At what biaxial strain in the plane normal to [001] does Ti (hcp) reach a volume per atom of 17.0 Å³, to within 0.1 Å³? Calculations with PBE in the unnamed plane-wave code can settle this. Only the following settings are available for the runs: -2.47, -1.05, 0 and +4.03 %.

Starting at -1.05 %, the run gives 17.2 Å³.

At this point the result is too high. The physics helps here: stretching a crystal usually gives it more volume. So -2.47 % is the sensible next step, and it returns 16.9 Å³.

That meets the target within the tolerance, and the search ends here.